Control of band gap in Li2Te (antifluorite) by pressure

Using ABINIT 10.8.3 at the G0W0@PBE level, we search for the pressure at which Li2Te (antifluorite) attains a band gap of 3.729 eV, to within 0.004 eV. Structural relaxation was carried out beforehand at the r2SCAN level. The search is restricted to the discrete settings 0, 0.5, 1 and 2 GPa.

The first calculation, at 2 GPa, gives 3.690 eV.

The starting setting lay at the end of the available range and produced a value that was too low. Only settings on one side are thus admissible, and 0.5 GPa, tested next, gives 3.754 eV.

From a linear estimate through the last two points, the target should lie at roughly 1.09 GPa. At 1 GPa, the closest available setting, we obtain 3.729 eV.

This value meets the target within the tolerance, and no further calculations are required.